Target: strain normal to the plane of Ti3NbO8 (P2/m) equal to 0.396 %, tolerance 0.070 %. Variable: biaxial strain in the (010) plane. Method: PBEsol. Program: VASP. Runs are available only at the following settings: -1, -0.5, +0.5 and +1 %.

Run 1, at +0.5 %: −0.353 %.

The current result is too low. It is known that a crystal that is stretched in a plane usually gets thinner across it. Accordingly, −1 % is chosen next. Result: 0.791 %.

Assuming a linear dependence between the last two runs gives −0.48 %. The closest setting available, −0.5 %, yields 0.382 %.

This meets the target within the tolerance, which concludes the search.